# On the share of N replaced by Se required for a given lattice parameter a in MgSiN2 (Pna2_1)

This page records a search for the share of N replaced by Se that brings the lattice parameter a of MgSiN2 (Pna2_1) to 5.502 Å (tolerance 0.010 Å), using PBEsol as implemented in the unnamed plane-wave code. Calculations are available only at 0, 3.12, 6.25 and 12.5 %.

Starting at 3.12 %, the calculation returns 5.343 Å. As the value falls short of the target and the direction is not yet known, the next run is placed at 6.25 %. It gives 5.435 Å. Continuing beyond the last setting to 12.5 % gives 5.498 Å, as the previous step had not gone far enough. The run at 12.5 %, giving 5.498 Å, lies within the tolerance, which ends the search after three runs.

The table below lists each run described above, in the sequence in which it was performed.

```
share replaced (%)  a (Å)
3.12                5.343
6.25                5.435
12.5                5.498
```